Finding a crystal of the right effective hole mass among crystals of four elements

Among 12 crystals of four elements, we look for one whose effective hole mass is 0.68 mₑ, allowing 0.07 mₑ. Each candidate's effective hole mass is calculated in turn using r2SCAN in VASP 6.6.1.

We begin from the minimum direct gaps obtained in earlier calculations, shown for each candidate in the table that follows.

| candidate | structure | minimum direct gap (eV) |
|---|---|---|
| Sc2AlGa2N5 | C2/m | 1.98 |
| LuYTa2O8 | P2 | 4.91 |
| MgTiGaIr | F-43m | 1.37 |
| Si2SnPbO8 | Cmmm | 1.60 |
| Li8SnPbO8 | Amm2 | 2.35 |
| Ge2PbTe2Se | Cm | 0.80 |
| Al2Ga6AsP7 | P3m1 | 1.71 |
| Mg4HfTiSe8 | P222_1 | 0.99 |
| Lu2ScInN4 | I-4m2 | 1.06 |
| Lu2TaNbO8 | Immm | 2.84 |
| InSiCN | P3m1 | 1.93 |
| LaAlPbO4 | I4mm | 2.77 |

To decide which candidate to try, we rely on earlier results for crystals of four elements, in which those with a larger minimum direct gap mostly also have a larger effective hole mass.

The first candidate is Ge2PbTe2Se, whose effective hole mass comes out at 0.25 mₑ. Since the result is below the target, we turn to a crystal with a larger minimum direct gap, namely MgTiGaIr (1.37 eV). It gives 0.68 mₑ. The search is finished after two runs, since MgTiGaIr gives 0.68 mₑ and so meets the target of 0.68 mₑ.